# Finding the number of layers at which MoTeSe (P6_3mc) reaches a target band gap

Which number of layers gives MoTeSe (P6_3mc) a band gap of 0.21 eV? We accept results within 0.07 eV. The calculations use VASP with rev-vdW-DF2. The choice is limited to 1, 2, 3 and 4 layers. A run at a setting in between is not possible.

We start at 1 layer. The result is 1.33 eV. The first run already sat at an end of the range and came out too high. So the search can only move in one direction. We try 2 layers next. It gives 0.77 eV.

We moved the right way but not far enough. At 3 layers we get 0.22 eV. The result lies within the tolerance of the target value. We stop.